**Adjustment of biaxial strain in the (001) plane toward a set strain normal to the plane for LaSb (rock salt)**

The strain normal to the plane of LaSb (rock salt) was to be brought to 0.3 %, within 0.1 %, by choosing the biaxial strain in the (001) plane. Each run used PET-OMat-S in UPET. Runs were possible only at -2, -1, +1 and +2 %.

Run 1 was made at +2 % and gave −0.5 %. The last value came out too low. As a crystal that is stretched in a plane usually gets thinner across it, the appropriate side was clear, and −1 % produced 0.2 %. The search stopped at −1 %, where the result of 0.2 % met the target.